**How the thickness of a film with (110) faces controls the electron affinity of Mg4ZnO5 (I4/m)**

We want to know the thickness of a film with (110) faces for which the electron affinity of Mg4ZnO5 (I4/m) comes to 2.29 eV within 0.02 eV. Calculations with PBE, carried out in CP2K 2026.2, will tell us. All calculations start from structures that were relaxed with PBEsol in a previous step. Keep in mind that runs are available only at 4.7, 9.4, 14.2 and 18.9 Å, so the answer has to be one of these values.

A first run at 4.7 Å gives a value of 2.81 eV. Since the first run already sat at an end of the range and came out too high, the search can only move the other way. 9.4 Å gives 2.39 eV. The last step went in the right direction but not far enough, so we go on to 14.2 Å, which gives 2.29 eV. This lies within the tolerance of the target, so the search ends here.